Selecting one of the films that contain cadmium by its surface energy

We want a crystal among 14 films that contain cadmium whose surface energy is 1.4 J/m² to within 0.1 J/m². Each candidate is calculated separately with r2SCAN in the unnamed code.

The table lists the mean nearest-neighbour distance of each candidate, taken from earlier calculations.

```
candidate          crystal structure    film  mean nearest-neighbour distance (Å)
NaCdSb(010)                     Pnma  11.8 Å                                 2.96
MgZn2Cd3O6(10-10)               P31m  15.2 Å                                 2.00
Cd2SiSnP4(100)                   I-4   8.6 Å                                 2.36
ZnCdSeS(11-20)                   R3m   4.0 Å                                 2.38
Na2CdSi(110)                   F-43m   9.9 Å                                 2.80
CdAg2SiS4(100)                 I-42m  11.0 Å                                 2.25
Cd2SiO4(010)                    Pbam   4.9 Å                                 1.90
CdSiP2(110)                    I-42d  14.0 Å                                 2.31
Cd3SeS2(11-20)                 P-3m1   7.7 Å                                 2.58
Zn2CdTe3(100)                  I-4m2   8.8 Å                                 2.64
HfCdO3(11-20)                    R3c  11.0 Å                                 2.05
MgCd5SeS5(10-10)                P31m  12.4 Å                                 2.49
MgZn3Cd2O6(10-10)               P31m  15.3 Å                                 1.97
CdO(001)                    P4_2/mnm   5.4 Å                                 2.14
```

The choice follows a trend from earlier results for films that contain cadmium: where the mean nearest-neighbour distance is larger, the surface energy is mostly lower.

We begin with NaCdSb(010). Its surface energy comes out as 0.4 J/m². Since the value falls short of the target, we pick CdO(001), with a smaller mean nearest-neighbour distance of 2.14 Å. Its result is 1.1 J/m². This is too low, so the next candidate has a smaller mean nearest-neighbour distance: Cd2SiO4(010), at 1.90 Å. It gives 1.5 J/m². With this result, the crystal fits the target of 1.4 J/m², and no further candidates are needed. The search took three runs.